# Which of the crystals with the wurtzite structure has the wanted lattice parameter a

The question was which of 14 crystals with the wurtzite structure had a lattice parameter a of 3.0773 Å, within 0.0600 Å. We calculated the lattice parameter a one candidate at a time, with r2SCAN+rVV10 in VASP.

We already had the mean atomic mass of all candidates. Here it is.

```
candidate	mean atomic mass (u)
ZnSe	72.18
SiC	20.05
AlN	20.49
SiSn	73.40
InN	64.41
GaAs	72.32
InSb	118.29
AlAs	50.95
AlSb	74.37
AlP	28.98
WN	98.92
BAs	42.87
HgTe	164.09
CdS	72.23
```

The choice followed earlier results for crystals with the wurtzite structure. In these, the lattice parameter a was mostly larger where the mean atomic mass was higher. The first candidate was AlAs. Its lattice parameter a came out as 3.9966 Å. Above the target. A crystal with a lower mean atomic mass was needed. We took SiC (20.05 u), which gave 3.0713 Å. That was within the tolerance, so this crystal was the one sought. No more crystals were tried.